Crystals that contain gallium: identification of a crystal with a specified formation energy

One candidate at a time, PBEsol calculations in SIESTA are used to find which of 10 crystals that contain gallium reaches a formation energy of -2.018 eV/atom, to within 0.070 eV/atom. The mean nearest-neighbour distance of each candidate, taken from earlier calculations, is listed below.

```
candidate	structure	mean nearest-neighbour distance (Å)
Al5Ga3C2O8	P1	1.835
GaInSb2N4	P3m1	2.095
Ga5InN6	P4/mmm	2.090
VGaO4	Cmmm	1.879
Ga2CuAgO4	P-6m2	1.955
GaCuSe2	R-3m	2.356
Al3Ga3As5P	P3m1	2.441
Ga2In2SiO8	C2/m	1.862
AlGaO3	cubic perovskite	1.973
GaCd2AgS4	Pmn2_1	2.386
```

In earlier results for crystals that contain gallium, the formation energy is mostly higher where the mean nearest-neighbour distance is larger. This was taken as a guide for the search among crystals that contain gallium. Starting with Ga2CuAgO4, a formation energy of -1.358 eV/atom is obtained. Since the result is too high, Al5Ga3C2O8 follows, its mean nearest-neighbour distance being smaller at 1.835 Å. It gives -1.971 eV/atom. Al5Ga3C2O8 meets the target with -1.971 eV/atom, after two runs.